### Looking for the thickness of a film with (11-20) faces that gives GeSe (R3m) the wanted minimum direct gap

Looking for the thickness of a film with (11-20) faces that puts the minimum direct gap of GeSe (R3m) at 0.57 eV to within 0.03 eV, using PBEsol calculations in GPAW 26.7.0. The available settings are limited to 3.9, 9.8, 15.7 and 21.5 Å, and the answer must be sought among these.

At 9.8 Å the first run comes out at 0.73 eV. Too high so far. To see which direction helps, a second run at 21.5 Å: 0.41 eV.

Target is somewhere between 9.8 Å and 21.5 Å. A run at 15.7 Å, between the two, gives 0.56 eV. This falls within the tolerance of the target, and the search ends after three runs.